Which of the 13 crystals that contain selenium reaches a minimum direct gap of 5.4 eV, within 0.2 eV, follows from calculations with HSE06@PBE in GPAW, run for one candidate at a time. The calculations use crystal structures relaxed beforehand with another method, PBE.

The following table lists the mean atomic mass of each candidate, which is already known.

| candidate | structure | mean atomic mass (u) |
|---|---|---|
| CaSeO4 | I4_1/a | 30.51 |
| LiInTeSe | I2_12_12_1 | 82.08 |
| BeSe | zinc blende | 43.99 |
| BeCdTeSe | P3m1 | 82.00 |
| Zn4TeSe2S | Pm | 72.39 |
| Pb3TeSeS | Imm2 | 143.37 |
| Zn5Te3Se2 | Cm | 86.76 |
| Na3SbSe4 | I-43m | 63.33 |
| Zn2Cd2TeSe3 | Pmm2 | 90.01 |
| Zn3Cd3TeSe3S2 | P31m | 80.17 |
| Y2ZnSe4 | I-42m | 79.87 |
| BeSe | P4_2/mnm | 43.99 |
| Mg2Zn2TeSeS2 | P1 | 56.26 |

In earlier results for crystals that contain selenium, the minimum direct gap is mostly smaller when the mean atomic mass is higher. The candidates are chosen with this in mind.

1. The first candidate is Zn4TeSe2S. Its minimum direct gap is 1.5 eV.
2. The value is too low, so CaSeO4, with a lower mean atomic mass of 30.51 u, comes next and gives 5.3 eV.

This crystal meets the target of 5.4 eV, so no further candidate follows.